### Screening crystals with the wurtzite structure for a specified cohesive energy

The target is a cohesive energy of 4.419 eV/atom, within 0.080 eV/atom, among 9 crystals with the wurtzite structure. Calculations with AFQMC in the unnamed plane-wave code were done for one candidate at a time. The crystal structures had already been relaxed with HSE06 before these calculations were done.

Below is a table of the candidates with their mean atomic mass, which is already known.

| candidate | mean atomic mass (u) |
|---|---|
| MgS | 28.18 |
| BAs | 42.87 |
| ZnS | 48.72 |
| SiGe | 50.36 |
| MgO | 20.15 |
| SiC | 20.05 |
| MgTe | 75.95 |
| ZnO | 40.69 |
| BP | 20.89 |

Previous results indicate that, for crystals with the wurtzite structure, those with a higher mean atomic mass tend to have a lower cohesive energy. I used this to select the candidates. The first candidate is SiC, and its cohesive energy comes out as 6.481 eV/atom. Since the result is too high, I moved to SiGe, whose mean atomic mass is higher at 50.36 u, and this gives 4.380 eV/atom. Since this is within the tolerance, the search ended here with the crystal that was being looked for, having needed two runs.